# Matching a desired minimum optical phonon frequency within crystals of three elements

This study searches 11 crystals of three elements for a minimum optical phonon frequency of 91.9 cm⁻¹ within 6.0 cm⁻¹. Each candidate is evaluated in turn with PBEsol as implemented in CP2K 2026.2. The candidates are listed below together with their bulk modulus, as obtained in earlier calculations.

```
candidate,structure,bulk modulus (GPa)
LiPd2Sn,Heusler,116.03
Al3P2N,P3m1,98.27
Ge7Te6Se,R3,40.90
Ca3GaO,Pm-3m,53.32
SnPb4Te5,I4/mmm,42.68
BaHgF4,R-3m,74.16
VNiAs,half-Heusler,154.11
TaNbC2,P4/mmm,336.20
Ge2SnPb,P-4m2,40.81
YGaN2,P-4m2,135.89
Ba3InO,Pm-3m,35.92
```

Earlier results for crystals of three elements indicate that those with a higher bulk modulus mostly also have a higher minimum optical phonon frequency, and this trend guides the choice of candidates.

We begin with BaHgF4, for which the minimum optical phonon frequency is 45.8 cm⁻¹. As this falls short of the target, a crystal with a higher bulk modulus is chosen next: YGaN2, with 135.89 GPa, which gives 127.5 cm⁻¹. A linear estimate from the last two results suggests that the target corresponds to a bulk modulus near 108.99 GPa. The nearest remaining candidate is LiPd2Sn, with 116.03 GPa, which yields 112.0 cm⁻¹. From a linear estimate through the last two points, the target should lie at a bulk modulus of approximately 90.28 GPa. We therefore calculate Al3P2N (98.27 GPa), the nearest remaining candidate, obtaining 88.0 cm⁻¹. This crystal thus satisfies the target, and the search ends after four runs in total.